Among 16 crystals that contain titanium, one with a transverse speed of sound of 3.474 km/s within 0.100 km/s is sought. Candidates are calculated one after another using SevenNet-l3i5 in SevenNet. Earlier calculations give the volume per atom of each candidate, as listed in the following table.

```
candidate	structure	volume per atom (Å³)
TiAlO3	R3c	9.734
TiTaNbC3	Imm2	10.968
Ti3Ru5	Im-3m	14.551
HfTiN2	C2/m	10.791
Ti2TaVC4	C2/m	10.236
Sr2Ti2P2OF2	I4/mmm	17.438
TiTa2Mo2C5	I4/mmm	10.745
TiNbRu2	P4/mmm	15.348
Zr4Ti4Ag3Au	I4mm	19.397
TiWC	P3m1	12.627
ZrTi2Pb3O9	P-3m1	13.501
TiF2	fluorite	11.642
Ti3VN4	Pm-3m	9.460
Ti4AlN5	R-3m	9.475
LuScTi2O7	C2/c	13.908
HfTiTa4Nb2C8	P-1	11.333
```

In earlier work on crystals that contain titanium, crystals with a larger volume per atom were mostly found to have a lower transverse speed of sound. The search uses this tendency to select candidates.

The first candidate is TiF2, with a transverse speed of sound of 3.150 km/s.

Since the result is too low, TiTa2Mo2C5 is chosen next for its smaller volume per atom (10.745 Å³). Its calculation yields 3.472 km/s.

This crystal thus meets the target of 3.474 km/s within the tolerance and ends the search after two runs.